## ZnS (P6_3mc): search over biaxial strain in the (10-10) plane for a target in-plane stress

Task: find the biaxial strain in the (10-10) plane at which the in-plane stress of ZnS (P6_3mc) reached -4.28 GPa, within 0.40 GPa. Calculations were run with PET-OMat-S in UPET 0.3.1. Only the settings -3, -1.5, +1.5 and +3 % were available for runs.

The first run, at +3 %, gave 3.63 GPa. The value so far was too high. Since more stretching needs more tensile stress, the next run used -1.5 %, on the side this pointed to, and gave -2.01 GPa. Fitting a straight line to the last two runs gave about -3.3 %. The closest setting on hand, -3 %, was run next and gave -4.01 GPa. The search ended here, since the result was inside the tolerance. Total: three runs.

The full list of runs, in order of execution, is given below.

<table>
<tr><th>strain (%)</th><th>in-plane stress (GPa)</th></tr>
<tr><td>3</td><td>3.63</td></tr>
<tr><td>-1.5</td><td>-2.01</td></tr>
<tr><td>-3</td><td>-4.01</td></tr>
</table>